To find the pressure at which the volume per atom of W3MoO12 (I4mm) comes to 13.739 Å³ (within 0.030 Å³), I did a series of PET-MAD-S 1.6 calculations with UPET. For the setting itself, the options are limited to 0, 2, 4 and 6 GPa.

The first run, at 6 GPa, gave 13.402 Å³.

With the current value too low, and given that pressure lowers the volume per atom, the sensible next step was 4 GPa. It produced 13.564 Å³.

The last two runs, joined by a straight line, point to roughly 1.8 GPa. I used 2 GPa, the closest available, and it gave 13.755 Å³.

This lands close enough to the target of 13.739 Å³, and the search ended after three runs.